Which of 12 crystals of space group C2/m has a formation energy of −1.4613 eV/atom, within 0.0800 eV/atom? We calculate the formation energy with PBEsol in VASP, one candidate after another.

The following table shows the mean nearest-neighbour distance of each candidate, taken from earlier calculations.

```
candidate    mean nearest-neighbour distance (Å)
NaScMn4As4                                2.4650
LaInAu2O4                                 2.0676
Hf4Ta3C7                                  2.2453
Ba4Co2P3Cl3                               2.6489
Mn2PdIr                                   2.6038
Zr2Hf2CN3                                 2.2601
Al2GaCu3O6                                1.8733
LuY5Ta2O14                                2.0793
Hf2CrN3                                   2.1537
InCu2                                     2.5541
Hf2Nb3C2N3                                2.1814
Zn2Ge3                                    2.6093
```

Earlier results for crystals of space group C2/m show that those with a larger mean nearest-neighbour distance mostly have a higher formation energy. This guides the choice of candidates.

For the first candidate, NaScMn4As4, the calculation yields −0.3840 eV/atom.

Since the result is too high, the next candidate has a smaller mean nearest-neighbour distance. We choose Hf2Nb3C2N3 (2.1814 Å) and obtain −1.2585 eV/atom.

The last two results, joined by a straight line, point to a mean nearest-neighbour distance of about 2.1156 Å. Among the candidates left, LuY5Ta2O14 with 2.0793 Å is nearest, and its result is −3.4848 eV/atom.

From a linear estimate through the last two results, the target lies at a mean nearest-neighbour distance of about 2.1721 Å. The closest remaining crystal, Hf2CrN3 (2.1537 Å), gives −1.4709 eV/atom.

This crystal is the one the search looks for, so it ends here.